The question is which of 12 crystals that contain silicon has a volume per atom of 16.71 Å³, within 0.30 Å³. The volume per atom is calculated for one candidate at a time with PBE+U in VASP 6.6.1. The table below gives the mean atomic mass of each candidate, which is already available.

\begin{tabular}{lr}
\hline
candidate & mean atomic mass (u) \\
\hline
CaCoSi2O6 (C2/c) & 25 \\
Gd2Co5Si8 (P-3m1) & 56 \\
FeAg2Si2O6 (Fdd2) & 39 \\
Ba2CrSi2O8 (Pba2) & 39 \\
K2CrSiO5 (Pmmn) & 26 \\
Gd6CdSi2Te14 (P3) & 126 \\
GdNiSi3 (P2/m) & 60 \\
EuSc2PtSi3 (Pnma) & 74 \\
Sr2NiSi2O7 (P-42\_1m) & 34 \\
Gd2Cu4SiGe3 (P4mm) & 81 \\
Fe2SiO4 (Pnma) & 29 \\
K2FeSi2O6 (C222\_1) & 26 \\
\hline
\end{tabular}

In earlier results for crystals that contain silicon, those with a higher mean atomic mass have mostly had a larger volume per atom as well, and this guides the choice here.

For the first candidate, Sr2NiSi2O7, the calculated volume per atom is 14.21 Å³. The result is too low, so a crystal whose mean atomic mass is higher comes next. That is Gd2Co5Si8 (56 u), which gives 14.22 Å³. As the result lies below the target, the search continues with EuSc2PtSi3, where the mean atomic mass is higher at 74 u, and obtains 19.01 Å³. A straight line through the last two results puts the target at a mean atomic mass of about 65 u. Of the remaining candidates, GdNiSi3 comes closest at 60 u, and it gives 16.67 Å³. Since this meets the target value 16.71 Å³, the search is finished.